At what biaxial strain in the (0001) plane does the density of Ru4Si3Ge (R3) reach 8.97 g/cm³, within 0.03 g/cm³? We answer this with PBEsol calculations in GPAW 26.7.0. Pick from -4.5, -3, -1.5 and 0 %. Those are the only settings we can run.

The first run, at 0 %, gives 8.81 g/cm³.

The last value was too low. Since stretching a crystal usually lowers its density, the right move is toward -1.5 %. The result there is 8.98 g/cm³.

That falls within the tolerance. We are done after two runs.